Target density of Ga8As3P5 (Pm) and the biaxial strain in the (100) plane that yields it

Calculations with revPBE in GPAW 26.7.0 determine at which biaxial strain in the (100) plane the density of Ga8As3P5 (Pm) comes to 4.26 g/cm³ within 0.01 g/cm³. The available settings are limited to 0, +0.5, +1 and +1.5 %.

Our starting point is 0 %, with a result of 4.29 g/cm³.

So far the result is too high. From physics, stretching a crystal usually lowers its density. This points to +0.5 %, and the run gives 4.26 g/cm³.

The result meets the target of 4.26 g/cm³ within the tolerance, so the search stops after two runs.